Searching crystals that contain iodine for a target density

To determine which of 10 crystals that contain iodine has a density of 3.7 g/cm³ (tolerance 0.1 g/cm³), successive PBEsol calculations were performed in VASP 6.6.1, one candidate at a time. The mean atomic mass of every candidate is known in advance and is given in the following table.

| candidate | mean atomic mass (u) |
|---|---|
| CsI (CsCl type) | 129.9 |
| CaAgI (P4/nmm) | 91.6 |
| Li3SI (Pm-3m) | 36.0 |
| Na2I (antifluorite) | 57.6 |
| PbTeI6 (P1) | 137.0 |
| KI (zinc blende) | 83.0 |
| NaHI (P4/nmm) | 50.3 |
| PbI2 (CdI2 type) | 153.7 |
| MgI (wurtzite) | 75.6 |
| CuAgI2 (I-42d) | 106.3 |

Among crystals that contain iodine, earlier results show that a higher mean atomic mass generally goes with a higher density. This trend guided the choice of candidates.

The first candidate, PbI2, gave a density of 6.1 g/cm³. To lower the value, a candidate with a lower mean atomic mass was selected. CaAgI, with 91.6 u, gave 5.2 g/cm³. The result lies above the target. The next candidate, Na2I, has a lower mean atomic mass (57.6 u) and gave 2.4 g/cm³. Joining the last two results by a straight line gives a mean atomic mass of approximately 73.4 u for the target. The candidate nearest to this, MgI (75.6 u), returned 3.7 g/cm³. This crystal thus satisfies the target of 3.7 g/cm³ and concludes the search.